The elastic constant C11 of 14 crystals that contain vanadium is calculated one candidate at a time, with PET-OMAD-S in UPET 0.3.1, until one comes within 10.00 GPa of 116.16 GPa. The candidates and their formation energies, taken from earlier calculations, are as follows.

| candidate | structure | formation energy (eV/atom) |
|---|---|---|
| Hf2Ti2VN5 | R-3m | -1.76 |
| VMo3N4 | P-6m2 | -0.77 |
| VPdGe | P4/nmm | -0.38 |
| VC | rock salt | -0.54 |
| VGaC2 | P6_3mc | 0.41 |
| V2SiC | R-3m | -0.57 |
| NbVC2 | P4/mmm | -0.50 |
| Ta2V2SiC3 | R3m | -0.56 |
| V6PN2 | P312 | -0.81 |
| Ti3V3GaGe | R3 | -0.32 |
| Ti2VC2N | P-3m1 | -1.19 |
| V3Sb | Pm-3n | -0.26 |
| VGe2Sb | R3m | 0.15 |
| NbVSiC | R3m | -0.51 |

Previous results for crystals that contain vanadium show formation energy and elastic constant C11 varying in opposite directions in most cases, those with a higher formation energy having a lower elastic constant C11. This was used to direct the search.

The first candidate is V6PN2, with a calculated elastic constant C11 of 327.21 GPa. Since the result is too high, VGe2Sb is chosen next for its higher formation energy of 0.15 eV/atom. Its calculated value is 112.03 GPa. Its value lies within the tolerance, and it is thus the crystal sought.